Tuning AlTlAsP (P3m1) to a chosen surface energy by varying the thickness of a film with (11-20) faces

For AlTlAsP (P3m1), we look for the thickness of a film with (11-20) faces at which the surface energy comes to 0.440 J/m² within 0.004 J/m². All runs use PET-OMAD-S and are done in UPET. Runs can be done at 6.2, 8.2, 10.3 and 12.3 Å, but not at any setting in between or beyond.

A first calculation at 12.3 Å yields 0.418 J/m². The first run used the setting at one end of the range, and its value came out too low. That leaves only settings on one side, so the next run uses 8.2 Å. It gives 0.450 J/m². With the target somewhere between the results at 8.2 Å and 12.3 Å, the next choice is 10.3 Å. That gives 0.439 J/m². That falls close enough to 0.440 J/m², and the search is done.